Calculations with G0W0+BSE in VASP are made one candidate at a time, to find which of 10 crystals of three elements has an exciton binding energy of 2.34 eV, within 0.07 eV. Structural relaxation was done beforehand, with HSE06. As a starting point, here is the refractive index at 589 nm with excitons of each candidate from earlier calculations.

| candidate | structure | refractive index at 589 nm, with excitons |
|---|---|---|
| HfSiO4 | F-43m | 1.493 |
| Rb2PtCl6 | Fm-3m | 1.797 |
| SiGeO4 | F-43m | 1.430 |
| LiTaO3 | R3c | 2.294 |
| NbInO4 | P2/c | 2.184 |
| Ca2HfO4 | I4/mmm | 1.997 |
| SiC2N4 | Pn-3m | 1.646 |
| LiNbO3 | R3c | 2.272 |
| Li2SiF6 | P321 | 1.367 |
| NaTaO3 | R3c | 2.353 |

Previous results offer a hint for crystals of three elements: where the refractive index at 589 nm with excitons is higher, the exciton binding energy is mostly smaller.

First up is SiC2N4, with a result of 2.06 eV. To bring the value up, a crystal with a lower refractive index at 589 nm with excitons is chosen: SiGeO4, at 1.430. It gives 1.70 eV. The result for SiGeO4 moved away from the target, against the rule of thumb, so refractive index at 589 nm with excitons is not all that counts. The search goes on. Since the value is below the target, Li2SiF6 follows, its refractive index at 589 nm with excitons of 1.367 being lower. It returns 2.30 eV. That matches the target of 2.34 eV, so this crystal is the one sought.